Here we search for the biaxial strain in the (11-20) plane that brings the density of Nb2InC (P6_3/mmc) to 8.371 g/cm³ within 0.020 g/cm³, using PBEsol in GPAW. Our choice is restricted to -0.75, 0, +0.75 and +1.5 %, because these are the only settings at which a run can be done.

The starting run at 0 % comes out at 8.421 g/cm³.

The value so far is too high. Since stretching a crystal usually lowers its density, the next run uses +0.75 %, which gives 8.333 g/cm³.

The target of 8.371 g/cm³ falls between the results for 0 % and +0.75 %, but both miss it by more than the tolerance. Of the two, +0.75 % is closer, giving 8.333 g/cm³. Interpolating linearly between them, we would reach 8.371 g/cm³ at about +0.43 %.